Screening crystals that contain zinc by Debye temperature

One of 17 crystals that contain zinc is to be found whose Debye temperature is 143.87 K, to within 10.00 K. PBEsol calculations in the unnamed code treat one candidate at a time. Earlier calculations give the mean nearest-neighbour distance of each candidate:

| candidate | mean nearest-neighbour distance (Å) |
|---|---|
| Ac2ZnGe (Heusler) | 3.3193 |
| ZnCd2C3N6 (C2/m) | 1.4977 |
| MnZn3 (Cu3Au type) | 2.6362 |
| Zn2Cd2Te3Se (P3m1) | 2.6303 |
| ZnCd3As8 (C222) | 2.5103 |
| ZnH4SeN2 (P2_1) | 1.3391 |
| ZnCdHgSe3 (P3m1) | 2.5424 |
| MgZnGe2O6 (R3) | 1.9027 |
| ZnPbP2 (I-42d) | 2.4237 |
| ZrZnN2 (P3m1) | 2.0241 |
| HfTiZn2O6 (R3) | 1.9519 |
| MgZn2O3 (P6_3mc) | 1.9708 |
| ZnCuAgPt (Pmm2) | 2.5904 |
| ZnGeN2 (R3m) | 1.8729 |
| ZnSnAsP (R3m) | 2.4470 |
| MgZn5Te6 (P-31m) | 2.8437 |
| CaMg2ZnCd2S6 (Cm) | 2.4353 |

For crystals that contain zinc, a larger mean nearest-neighbour distance has mostly gone with a lower Debye temperature in earlier results, and the choice follows this.

ZnSnAsP is calculated first and gives 291.31 K. To lower the result, the next crystal has a larger mean nearest-neighbour distance: MgZn5Te6, 2.8437 Å, giving 148.93 K. This matches the target of 143.87 K, so this crystal is the one sought. The search ends after two runs.